Problem: for Sn4TeSeS2 (Pm), which biaxial strain in the (001) plane brings the density to 5.24 g/cm³ within 0.02 g/cm³? Each trial is an rVV10 calculation in the unnamed plane-wave code. Only the settings -2.4, -1.2, 0, +1.2 and +2.4 % can be used for runs.

A first run at -1.2 % yields 5.41 g/cm³.

So far the result is too high, and stretching a crystal usually lowers its density. This points to +1.2 %, which gives 5.24 g/cm³. Close enough to 5.24 g/cm³, within the tolerance. Done.